In this exercise we ask at which share of C replaced by Ge the volume per atom of C (diamond) reaches 6.7 Å³, within 0.6 Å³. We answer it with PBEsol calculations in VASP. Only the settings 0, 25, 62.5, 87.5 and 100 % are open to us, so we work with these.

At 0 %, the first calculation gives 5.6 Å³. We began at one end of the range and got a value below the target. The search can only continue in one direction now. Trying 25 % gives 8.6 Å³. The target of 6.7 Å³ lies between the results for 0 % and 25 %, which are neighbours among the available settings, but neither result is within the tolerance. The closest is 0 %, with 5.6 Å³. A straight line between the two results would reach the target at about 9 %.